For Na4Au2SbAs (Amm2), the strain normal to the plane depends on the biaxial strain in the (100) plane. The aim is a strain normal to the plane of -1.10 %, within 0.10 %. We calculate it with PBE in VASP. Runs are possible at -1.5, -0.75, +0.75 and +1.5 %, and at no other setting.

We begin at -1.5 %. The result is 1.33 %. The current value is too high. We recall that a crystal that is stretched in a plane usually gets thinner across it. This points to +0.75 % as the next setting, and the calculation gives -0.59 %.

On a linear estimate, the target lies at about +1.35 %. The nearest setting we can use is +1.5 %. There the value is -1.13 %. The result is close enough to -1.10 %. The search is complete after three runs.